# Search for the pressure that gives NbW (CsCl type) a target volume per atom

At which pressure does NbW (CsCl type) have a volume per atom of 15.94 Å³? A deviation of up to 0.05 Å³ is accepted. The search uses PBE calculations run in GPAW 26.7.0. The set of accessible settings is limited to 0, 4, 8 and 16 GPa.

The first setting is 4 GPa. It yields 16.65 Å³. The current value is too high. It is known that pressure lowers the volume per atom. The next setting is chosen on that basis. The run uses 16 GPa. It gives 15.93 Å³. This lies within the tolerance. The search ends after two runs.